This section reports on a search for the shear strain between [110] and [001] at which AlP (zinc blende) attains a band gap of 1.249 eV, with a tolerance of 0.009 eV. All runs use LDA in VASP. Calculations can be carried out only at the following settings: 0, +1.12, +2.25 and +3.38 %.

The initial run was made at 0 % and produced 1.426 eV.

The first run used the setting at one end of the range, and its value came out too high. That leaves only the settings on one side, so +2.25 % is tried next. It gives 1.313 eV.

On a straight-line estimate through the last two results, the target lies at about +3.5 %. The next run was therefore made at +3.38 %, the nearest possible setting, and gave 1.245 eV.

The search is therefore complete, having required three runs in total.